### Finding the biaxial strain in the (001) plane that gives Li2GaRh (F-43m) a chosen density

For Li2GaRh (F-43m), we want to find the biaxial strain in the (001) plane at which the density comes to 5.80 g/cm³, within 0.01 g/cm³. We answer this with calculations using HSE06 in VASP 6.6.1. We cannot choose any setting we like here. The only ones we can run are -2.4, -1.2, 0, +1.2 and +2.4 %.

As a starting point we choose 0 %, and the calculation gives 5.90 g/cm³. The value so far is too high. We know that stretching a crystal usually lowers its density, so the next setting should lie on the side this points to. We try +2.4 %, which gives 5.81 g/cm³. We have reached 5.80 g/cm³ within the tolerance, and the search ends here.